Finding a desired band gap among crystals that contain silicon

This search covers 9 crystals that contain silicon. We seek a band gap of 4.4 eV within 0.2 eV. Each candidate is calculated in turn with revPBE+D3(BJ) in CP2K. We used structures relaxed with PBEsol. For each candidate, the known mean atomic mass is given below.

```
candidate    structure  mean atomic mass (u)
SrSiN2            Cmce                  35.9
Si3N4           P6_3/m                  20.0
Si2GeC          Pmn2_1                  35.2
MgSiO3            C2/m                  20.1
Si2Bi3PO14          P1                  46.9
Ba2MgInSiGe         Cm                  85.8
ZnSiN2            P3m1                  30.4
BaSrSi2N4       Cmc2_1                  42.1
Ca2Cd6SiGe        P4mm                  85.5
```

Earlier results for crystals that contain silicon show that a higher mean atomic mass mostly goes with a smaller band gap. This guides the choice.

A first calculation, for BaSrSi2N4, gives 3.0 eV.

Since this is too low, a crystal with a lower mean atomic mass is taken next: MgSiO3, with a mean atomic mass of 20.1 u, which gives 4.4 eV.

This crystal is the one sought, and the search stops.